## Picking a crystal by its formation energy among crystals of space group P2_1/c

The task: find, among 11 crystals of space group P2_1/c, a crystal whose formation energy is -2.3185 eV/atom within 0.1000 eV/atom. We run r2SCAN in the unnamed plane-wave code, one candidate at a time.

The table shows the volume per atom of every candidate, taken from earlier calculations.

```json
[
  {"candidate": "PdPtSe4", "volume per atom (Å³)": 19.97},
  {"candidate": "NbVS4", "volume per atom (Å³)": 18.69},
  {"candidate": "FeAsSe", "volume per atom (Å³)": 15.69},
  {"candidate": "LiCoF4", "volume per atom (Å³)": 10.65},
  {"candidate": "WO3", "volume per atom (Å³)": 13.49},
  {"candidate": "MgInPO5", "volume per atom (Å³)": 12.75},
  {"candidate": "ZnP4", "volume per atom (Å³)": 18.38},
  {"candidate": "CdP4", "volume per atom (Å³)": 20.69},
  {"candidate": "RuPSe", "volume per atom (Å³)": 16.41},
  {"candidate": "HgP4", "volume per atom (Å³)": 21.73},
  {"candidate": "HfNbO4", "volume per atom (Å³)": 12.22}
]
```

We can use what is known for crystals of space group P2_1/c. In earlier results, those with a larger volume per atom mostly had a higher formation energy, so that is how we pick. First up is FeAsSe, which gives -0.2062 eV/atom. Above the target, so a smaller volume per atom is next: HfNbO4 with 12.22 Å³. Result: -3.1816 eV/atom. From the last two results, a straight line gives a volume per atom of about 13.23 Å³. Closest among the rest is WO3 at 13.49 Å³, which gives -2.3135 eV/atom. The search stops with this crystal, since it is the one we were looking for.